It was to be found at which strain along [110] under uniaxial stress the volume per atom of RbBr (CsCl type) comes to 35.563 Å³, within 0.020 Å³. For this, calculations were run with r2SCAN in VASP. No runs can be made at settings other than 0, +0.75, +1.5 and +2.25 %.

The first run, at 0 %, gave 35.178 Å³.
So far the value is too low. The next setting, +0.75 %, was picked on the side indicated by the fact that stretching a crystal usually gives it more volume, and it gave 35.298 Å³.
A linear estimate from the last two runs puts the target at about +2.41 %, so the nearest setting available, +2.25 %, was used next. It gave 35.561 Å³.
The target of 35.563 Å³ is met within the tolerance, so no further runs were needed.